Question: which of 15 crystals of the Cu3Au type that contain iron has a maximum zone-centre phonon frequency without LO shift of 276 cm⁻¹, within 5 cm⁻¹? The maximum zone-centre phonon frequency without LO shift is calculated with PET-OMat-S in UPET, one candidate at a time. Volume per atom for each candidate, from earlier calculations:

\begin{tabular}{lr}
\hline
candidate & volume per atom (Å³) \\
\hline
FeCu3 & 11.98 \\
FeNi3 & 11.01 \\
AlFe3 & 12.16 \\
Fe3Sb & 13.65 \\
FeCo3 & 11.06 \\
InFe3 & 13.85 \\
FePt3 & 14.91 \\
GaFe3 & 12.21 \\
Fe3Pt & 13.06 \\
FeAu3 & 16.84 \\
Fe3Ag & 13.40 \\
FeIr3 & 13.91 \\
Fe3Sn & 13.73 \\
Fe3Ge & 11.99 \\
Fe3Au & 13.40 \\
\hline
\end{tabular}

For crystals of the Cu3Au type that contain iron, earlier results indicate that the maximum zone-centre phonon frequency without LO shift is mostly lower where the volume per atom is larger. The search uses this to decide which candidate to try.

The search starts with Fe3Sb. The result is 248 cm⁻¹.

Too low. Next is a crystal with a smaller volume per atom, Fe3Ag at 13.40 Å³. Result: 252 cm⁻¹.

This is too low. The next candidate is GaFe3, whose volume per atom is smaller, at 12.21 Å³. It gives 276 cm⁻¹.

This crystal meets the target. Done.